Target: a film height of 3.043 Å for TaS2 (single layer), within 0.006 Å. The setting to vary is the biaxial strain in its plane. All runs use PBE in GPAW. Only 0, +1, +2 and +4 % can be used. Other settings are not available for runs.

A first calculation at 0 % gives 3.069 Å. No setting lies past the one used first. That first value was too high. The search can therefore move in one direction only. It moves to +2 %, which gives 3.009 Å. The last two runs define a straight line. It meets the target near +0.9 %. The run is made at +1 %, the nearest setting, and gives 3.039 Å. That is close enough to 3.043 Å. No further runs are needed.